We asked at which biaxial strain in the (001) plane the strain normal to the plane of NiF2 (P4_2/mnm) reaches -0.711 %, to within 0.100 %, and answered this with r2SCAN calculations in GPAW. The setting can take only the values -1.6, -0.8, +0.8 and +1.6 %, and no other values were available for the calculations.

We started at +1.6 %, which gives -1.367 %. At this point the value is too low. It is known that a crystal that is stretched in a plane usually gets thinner across it. Following this, we chose -0.8 %, which gives 0.721 %.

A straight line through the last two runs reaches the target at about +0.85 %. The nearest available setting is +0.8 %, which gives -0.691 %. With this, the target of -0.711 % is met within the tolerance, and the search is finished after three runs.